Which of 10 crystals that contain phosphorus has a band gap of 1.80 eV, within 0.08 eV? We calculate the band gap with HSE06 in VASP, one candidate at a time.

The mean atomic mass is already known for every candidate. Here it is:

| candidate | structure | mean atomic mass (u) |
|---|---|---|
| Al2GaP3 | I-4m2 | 36 |
| GaIn3P4 | P-4m2 | 67 |
| Ga2AsP | P-4m2 | 61 |
| BP | zinc blende | 21 |
| Ga2AsP | P4/mmm | 61 |
| Al2GaP3 | Imm2 | 36 |
| AlP | Imm2 | 29 |
| InP | P6_3/mmc | 73 |
| GaInP2 | P-4m2 | 62 |
| InP | zinc blende | 73 |

We can lean on earlier results for crystals that contain phosphorus. In those, crystals with a higher mean atomic mass mostly had a smaller band gap. The choice follows this trend.

We start with Ga2AsP (P-4m2). The result is 1.91 eV. This is too high, so we go to a crystal with a higher mean atomic mass. That is GaInP2, with 62 u. Its result is 1.78 eV. It meets the target within the tolerance. We have found our crystal.